**A chosen maximum zone-centre phonon frequency without LO shift for Sn (I4_1/amd), reached by varying the pressure**

The target for Sn (I4_1/amd) is a maximum zone-centre phonon frequency without LO shift of 143.8 cm⁻¹, within 0.9 cm⁻¹. The setting to find is the pressure, and LDA calculations in SIESTA are used for it. Keep in mind that runs are restricted to 0, 1, 2 and 3 GPa.

Run one is at 2 GPa and yields 145.6 cm⁻¹. That is too high. One run alone does not tell which way to go, so the next is at 0 GPa. It gives 135.3 cm⁻¹. The target is crossed somewhere between 0 GPa and 2 GPa, so we try 1 GPa. The result is 140.9 cm⁻¹. Between 1 GPa and 2 GPa there are no other settings, and the target of 143.8 cm⁻¹ lies between their results. Neither result is within the tolerance, so no setting fits. The best we have is 2 GPa, giving 145.6 cm⁻¹. A linear estimate places the target near 1.6 GPa.

For reference, the full set of runs in the order they were done:

```
pressure (GPa),"max. phonon at Γ, no LO shift (cm⁻¹)"
2,145.6
0,135.3
1,140.9
```